# Determination of the biaxial strain in its plane at which LiBr (single layer) attains a specified minimum direct gap

Which biaxial strain in its plane gives LiBr (single layer) a minimum direct gap of 5.15 eV, to a tolerance of 0.01 eV? Runs with PBE+SOC in FLEUR MaX-R8.1 settle the question. All structures used here had first been relaxed with PBEsol. The available runs are limited to the settings 0, +0.8, +1.6 and +3.2 %.

A first run at 0 % gives 5.34 eV.

At the extreme setting used first, the value was too high. This leaves only the settings on one side to be tried. The run at +1.6 % gives 5.24 eV.

A straight line through the last two runs reaches the target at about +3.04 %. The nearest available setting, +3.2 %, gives 5.15 eV.

The result meets the target within the tolerance, and the search stops here, after three runs.